### Which of the crystals of space group Pmm2 has the wanted transverse speed of sound?

Here we search among 11 crystals of space group Pmm2 for one with a transverse speed of sound of 2.15 km/s, within 0.04 km/s. Each candidate is calculated in turn with Stillinger-Weber in LAMMPS.

Before starting, we gather the mean nearest-neighbour distances of the candidates from earlier calculations, as shown in the table below.

```
candidate   mean nearest-neighbour distance (Å)
ZnHgSeS                                  2.4448
Hg4Te3S                                  2.6684
Cd2Hg2SeS3                               2.5448
Zn2Hg2Te3S                               2.5586
ZnCdSeS                                  2.4459
Zn4Te3Se                                 2.5539
Zn4Te3S                                  2.5044
Cd4Te3Se                                 2.7170
Cd4Te3S                                  2.6720
CdHg3Te3Se                               2.7179
Cd4TeSeS2                                2.5871
```

Earlier results for crystals of space group Pmm2 show that those with a larger mean nearest-neighbour distance mostly have a lower transverse speed of sound, and we use this to guide the choice.

Cd4Te3Se goes first, with a transverse speed of sound of 1.94 km/s. Since this falls short, the next candidate should have a smaller mean nearest-neighbour distance. We take Hg4Te3S, with 2.6684 Å, and get 1.37 km/s. For Hg4Te3S the result moved the wrong way, against the rule of thumb, which shows that the mean nearest-neighbour distance does not settle everything. The search continues. To bring the result up, we choose ZnCdSeS, whose mean nearest-neighbour distance is smaller at 2.4459 Å. The calculation gives 2.69 km/s. A linear estimate from the last two results places the target near a mean nearest-neighbour distance of 2.5369 Å. The closest remaining candidate is Cd2Hg2SeS3, at 2.5448 Å, which gives 2.15 km/s. So this is the crystal in question, and no further candidates need to be checked.